Among 15 crystals that contain sulfur, the one with an effective hole mass of 0.39 mₑ is to be found, to within 0.04 mₑ. The candidates are calculated one at a time in VASP 6.6.1 with LDA.

The minimum direct gap of each candidate is known from earlier calculations and is listed in the following table.

\begin{tabular}{lrr}
\hline
candidate & structure & minimum direct gap (eV) \\
\hline
BeS & zinc blende & 5.54 \\
ZnPb2SeS2 & Cm & 0.98 \\
MoSO6 & P42\_12 & 0.41 \\
Y4Te4SeS & Imm2 & 0.78 \\
Sb2TeSeS & R3m & 0.33 \\
Li2S & antifluorite & 4.42 \\
IrAsS & Pmn2\_1 & 1.43 \\
In2S3 & I4\_1/amd & 1.05 \\
Ga2Cu2Se3S & C2 & 0.39 \\
NaAg2AsS4 & I-42m & 0.94 \\
AlGa2InS6 & R3 & 1.21 \\
CdZnS2 & P3m1 & 1.22 \\
Mg3ZnS4 & P3m1 & 2.65 \\
LuAlGa2S6 & R3 & 1.18 \\
SrLi2GeS4 & I-42m & 1.88 \\
\hline
\end{tabular}

The choice of candidates can be guided by earlier results for crystals that contain sulfur. In those, the effective hole mass was mostly larger when the minimum direct gap was larger. A value of 0.45 mₑ is obtained for BeS, the first candidate. A smaller minimum direct gap should bring the value down, so Li2S is chosen, with 4.42 eV. Its result is 0.68 mₑ. The result for Li2S has moved away from the target, against the rule of thumb. So minimum direct gap is not all that counts, and the search is continued. A smaller minimum direct gap should bring the value down, so SrLi2GeS4 is chosen, with 1.88 eV. Its result is 0.72 mₑ. For SrLi2GeS4, the result moved away from the target rather than towards it. It can be seen that minimum direct gap is not the only thing that matters. The search is therefore carried on. A smaller minimum direct gap should bring the value down, so Sb2TeSeS is chosen, with 0.33 eV. Its result is 0.13 mₑ. A linear estimate from the last two results gives a minimum direct gap of about 1.01 eV for the target. Among those left, ZnPb2SeS2 is nearest with 0.98 eV. It gives 0.41 mₑ. This result lies within the tolerance, and the search among the crystals is stopped here after five runs.